**Finding a crystal with a wanted formation energy among crystals that contain strontium**

In this example, the question is which of 11 crystals that contain strontium has a formation energy of -2.697 eV/atom, within 0.100 eV/atom. We calculate the formation energy for one candidate at a time, using LDA in SIESTA 5.4.2.

From earlier calculations we already know the mean nearest-neighbour distance of each candidate. The table lists them.

| candidate | mean nearest-neighbour distance (Å) |
|---|---|
| SrCaSbI (Pmmm) | 3.1337 |
| BaSrRu2O6 (Amm2) | 2.0950 |
| Sr2YTaF12 (C222) | 2.0909 |
| Ba3SrBiSb (Imm2) | 3.4847 |
| Sr2HfTiO6 (P4/mmm) | 2.1136 |
| SrGe2 (CdI2 type) | 2.7441 |
| SrPbO2 (Pmc2_1) | 2.4179 |
| Sr2ZrTiO6 (P4/mmm) | 2.1167 |
| BaSrW2O8 (I-4) | 1.9238 |
| Sr2TaBiO6 (P4/mmm) | 2.2095 |
| SrLi3AuSb2 (R3m) | 2.7521 |

Here a trend helps: among crystals that contain strontium, a larger mean nearest-neighbour distance mostly goes with a higher formation energy, according to earlier results. This guides which candidate to try next.

1. Starting with SrPbO2, the calculation yields -2.306 eV/atom.
2. The value lies above the target. A crystal with a smaller mean nearest-neighbour distance is therefore next: Sr2TaBiO6, whose mean nearest-neighbour distance is 2.2095 Å. It gives -2.704 eV/atom.

This is the crystal we were looking for, so the search is finished.